## Selection of crystals that contain copper by formation energy

The question addressed here is which of 13 crystals that contain copper has a formation energy of -0.30 eV/atom, within 0.04 eV/atom. The formation energy is calculated for one candidate at a time with r2SCAN in GPAW.

The mean atomic mass of each candidate is already known and is listed in the following table.

| candidate | structure | mean atomic mass (u) |
|---|---|---|
| AlGaCu2Te2Se2 | C2 | 80 |
| CuAg2Au3Sn2 | Pn-3m | 138 |
| NiCu5Sn2 | Pmm2 | 77 |
| InCuAu | half-Heusler | 125 |
| CaCuAs | P4/nmm | 60 |
| Cu2AgSn | R3m | 88 |
| SrGaCu2 | R-3m | 71 |
| Cu3Bi | Fm-3m | 100 |
| HfCu2HgSeS3 | Cm | 85 |
| Cu3Sn4O12 | Im-3 | 45 |
| Cu5Pt | Cmmm | 85 |
| AlCuPt | Imma | 95 |
| CuSbSe2 | R3m | 86 |

Prior results for crystals that contain copper suggest that the formation energy is mostly higher where the mean atomic mass is higher, and the search makes use of this relation. The search begins with Cu2AgSn, for which the calculation gives 0.12 eV/atom. This result is too high, so a crystal with a lower mean atomic mass is taken next: CaCuAs, whose mean atomic mass is 60 u. It gives -0.85 eV/atom. A linear estimate from the last two results puts the target near a mean atomic mass of 76 u. Of the candidates still available, NiCu5Sn2, at 77 u, is closest, and its calculation yields 0.00 eV/atom. A straight line through the last two results places the target at a mean atomic mass of about 71 u. Among the remaining candidates, SrGaCu2 comes nearest, with 71 u, and gives -0.28 eV/atom. The value lies within the tolerance of the target, and the crystal sought has been identified after four runs.